**The volume per atom of SiC (zinc blende) as a function of share of C replaced by Ge**

Calculations with PBE, done in VASP 6.6.1, are used to find the share of C replaced by Ge at which the volume per atom of SiC (zinc blende) comes to 13.104 Å³, within a tolerance of 0.600 Å³. For reference, the available settings are 0, 25, 50, 75 and 100 %, and no others.

We begin at 0 %, which gives 10.499 Å³.
Since the first run already used the outermost setting and fell short, only one side of the range is left to try. With 25 %, the value comes out at 12.860 Å³.
The result meets the target within the tolerance, which ends the search after two runs.